Which of 14 crystals that contain nitrogen has a density of 6.6 g/cm³, within 0.2 g/cm³? Calculations with r2SCAN+D4 in the unnamed code, one candidate at a time, can find out. The mean atomic mass of every candidate is already known and is listed below.

```
candidate          mean atomic mass (u)
In6AsPN4 (P3m1)                    70.9
CuBC4N4 (P-43m)                    17.8
Ga8As4P3N (R3m)                    60.3
Si3N4 (P6_3/m)                     20.0
Al6AsPN4 (P3m1)                    27.0
HgH4C3NF2 (P-1)                    26.6
GaIn2N3 (P3m1)                     56.9
GaN (wurtzite)                     41.9
LiBeN (P2_1/c)                     10.0
Ga6AsPN4 (P3m1)                    48.4
Li4HN (I4_1/a)                      7.1
AlN (zinc blende)                  20.5
GaAlN2 (P3m1)                      31.2
AlIn3N4 (Cm)                       53.4
```

Guided by earlier results for crystals that contain nitrogen, the search relies on the finding that those with a higher mean atomic mass mostly show a higher density.

1. First up is LiBeN, with a result of 2.0 g/cm³.
2. Below the target, then. Next in line is GaIn2N3, chosen for its higher mean atomic mass of 56.9 u, and it gives 6.7 g/cm³.

This is the crystal the search was looking for, found after two runs.